## Point defects in crystals that contain selenium screened by change in volume per atom

Calculations with PBE+D3(BJ) in the unnamed plane-wave code were made for one candidate after another, to find among 11 point defects in crystals that contain selenium one with a change in volume per atom of −1.589 % within 0.100 %.

The following table gives the distance to the site's neighbours of the candidates, as found in earlier calculations.

| candidate | crystal structure | defect | mean distance to neighbours (Å) |
|---|---|---|---|
| TaPt3Se6S2 | Pm | P-doped, cell of 36 atoms | 2.4355 |
| WSeS | P-6m2 | As-doped, cell of 24 atoms | 2.5560 |
| WSe2 | P6_3/mmc | Bi-doped, −0.5% biaxial strain in the (0001) plane, cell of 24 atoms | 2.8681 |
| SnSeS | P3m1 | N-doped, cell of 36 atoms | 2.2398 |
| TaSe2 | P6_3/mmc | V-doped, cell of 24 atoms | 2.5396 |
| Sb2Se3 | Pnma | Bi-doped, cell of 40 atoms | 3.0509 |
| Ga4TeSe3 | P3m1 | 8.33% Cl | 2.5934 |
| Mo4TeSe4S3 | Pm | P-doped, cell of 24 atoms | 2.4169 |
| PtSnSe3S | P3m1 | P-doped, cell of 24 atoms | 2.3885 |
| ReWMo2Se8 | Imm2 | 6.25% P | 2.4278 |
| GaIn3Se3S | P3m1 | N-doped, −3% biaxial strain in the (0001) plane, cell of 32 atoms | 2.1267 |

The choice of candidates followed earlier results for point defects in crystals that contain selenium, in which a larger distance to the site's neighbours mostly came with a larger change in volume per atom. The search started with P-doped TaPt3Se6S2, for which the result was −1.473 %. The value lay above the target. P-doped Mo4TeSe4S3, with a smaller distance to the site's neighbours of 2.4169 Å, was calculated next and gave −1.555 %. This was the crystal that had been looked for, and the search ended.